### Finding the biaxial strain in the (0001) plane that gives ZrMoN2 (P-6m2) a chosen density

Let's find the biaxial strain in the (0001) plane at which the density of ZrMoN2 (P-6m2) hits 7.552 g/cm³, within 0.020 g/cm³. We use CP2K with PBE for each run. The list of possible settings is short: 0, +1, +2 and +3 %. Nothing outside that list can be run.

The first run is at 0 %, and it gives 7.898 g/cm³.

The value so far is too high. We know that stretching a crystal usually lowers its density, so the next setting should be on the side this points to. That is +1 %, and it gives 7.784 g/cm³.

The linear estimate from the last two runs is about +3.0 %. We take +3 %, the nearest setting we have, which gives 7.561 g/cm³.

Close enough, so no further runs are needed.